This search looks for the share of Si replaced by Ge that gives MnFe2Si (Heusler) a density of 8.2 g/cm³, within 0.1 g/cm³. All runs use PET-OMat-S in UPET 0.3.1. Runs can only be done at the following settings: 0, 33.3, 66.7 and 100 %.

Starting at 33.3 %, we get 7.9 g/cm³. The value is too low, but one run does not show the direction. We try 100 % next and get 8.7 g/cm³. The last two runs, joined by a straight line, point to about 58 %. So we take 66.7 %, the closest available setting, which gives 8.3 g/cm³. This falls inside the tolerance, so the search is finished.

Every run from the steps above, in order:

| share replaced (%) | density (g/cm³) |
|---|---|
| 33.3 | 7.9 |
| 100 | 8.7 |
| 66.7 | 8.3 |